Here the goal is a transverse speed of sound of 2.755 km/s, to within 0.090 km/s, and the candidates are 10 crystals of space group Pmm2. Using PET-OMat-S in UPET, we calculate them one at a time.

The table below collects the volume per atom of each candidate, taken from earlier calculations.

| candidate | volume per atom (Å³) |
|---|---|
| Zr3HfC2N2 | 12.498 |
| Sc5In3N8 | 12.090 |
| AlGa2InSb4 | 31.632 |
| YHfNbAl | 21.692 |
| AlIn5As6 | 28.512 |
| AlNi2Sb | 14.872 |
| TaNbN2 | 11.033 |
| IrMoSiGe | 14.302 |
| AlGaInSb3 | 32.173 |
| Si5Ge3 | 21.539 |

Earlier results for crystals of space group Pmm2 offer a useful guide: those with a larger volume per atom mostly have a lower transverse speed of sound.

Our first calculation, for IrMoSiGe, gives 2.304 km/s. Since the value falls short, we look for a smaller volume per atom and choose TaNbN2, with 11.033 Å³. Its result is 4.400 km/s. A straight line through the last two results puts the target at a volume per atom of about 13.599 Å³. Of the crystals left, Zr3HfC2N2 comes closest, at 12.498 Å³, and it gives 4.311 km/s. The trail ends here without a match. The pattern in the data points to a volume per atom somewhere between 12.498 Å³ and 14.302 Å³, but no candidate that is still untested lies in that range. Of the crystals we did try, IrMoSiGe came nearest, with 2.304 km/s.